I looked for the strain along [001] under uniaxial stress at which the mean nearest-neighbour distance of SiGeO4 (P2_1/c) reaches 1.8221 Å, within 0.0006 Å, by calculating it with rigid-ion Morse in LAMMPS. Only -1, 0, +1 and +2 % can be used as settings.

At 0 %, the first calculation yields 1.8331 Å. Because the result is too high and a single point gives no direction, the next run was at +1 %. It yields 1.8288 Å. A straight line through the last two runs reaches the target at about +2.6 %. The nearest available setting is +2 %, which gives 1.8225 Å. This falls within the tolerance, which ends the search after three runs.